To find which of 12 crystals of space group Pmn2_1 that contain silicon reaches a density of 5.6 g/cm³, to within 0.2 g/cm³, the candidates go through MACE-MPA-0 calculations in MACE one at a time.

What is known in advance is the mean atomic mass of each candidate, given in the following table.

| candidate | mean atomic mass (u) |
|---|---|
| PtIrSi2 | 111 |
| TiSiO4 | 23 |
| V2CoRuSi2 | 53 |
| CoRuSiGe | 65 |
| VCo2MoSi2 | 53 |
| NiIrSi2 | 77 |
| CoPtSi2 | 78 |
| Ni3RuSiGe | 63 |
| SnSiO4 | 35 |
| Cu2HgSiO4 | 52 |
| Ti2CoNiSi2 | 45 |
| PdIrSi2 | 89 |

A pattern from earlier results for crystals of space group Pmn2_1 that contain silicon helps here: those whose mean atomic mass is higher mostly have a density that is higher. Calculated first, TiSiO4 yields a density of 4.2 g/cm³. That is too low, so the next candidate should have a higher mean atomic mass: Ti2CoNiSi2, at 45 u. It gives 5.7 g/cm³. The value lies within the tolerance, which makes this crystal the answer to the search.